# Target elastic constant C12 among crystals of space group P-4m2

Among 11 crystals of space group P-4m2, we search for one with an elastic constant C12 of 17.77 GPa, within 2.00 GPa. Candidates are calculated one at a time with PET-MAD-S 1.6 in UPET. Each candidate's volume per atom, as obtained in earlier calculations, is given in the table.

```
candidate    volume per atom (Å³)
Y3Si2F                       23.6
YAlN2                        14.0
Co2NF                         9.8
AlInBi2                      35.2
Al3Ga3Ag2                    16.5
MgZnSe2                      24.5
In4Sb3N                      28.9
Ga2AsP                       21.5
Ga3AgAs2Te2                  26.6
In4Sb3As                     33.2
In4Sb3P                      32.4
```

Earlier results for crystals of space group P-4m2 show that those with a larger volume per atom mostly have a lower elastic constant C12, which guides the choice.

First, In4Sb3P is calculated: 21.69 GPa. Too high, so we move to a larger volume per atom: In4Sb3As, with 33.2 Å³, gives 20.84 GPa. Since the value exceeds the target, AlInBi2 follows, with a larger volume per atom (35.2 Å³) and a result of 18.77 GPa. The result is within tolerance, and the search ends with this crystal after three runs.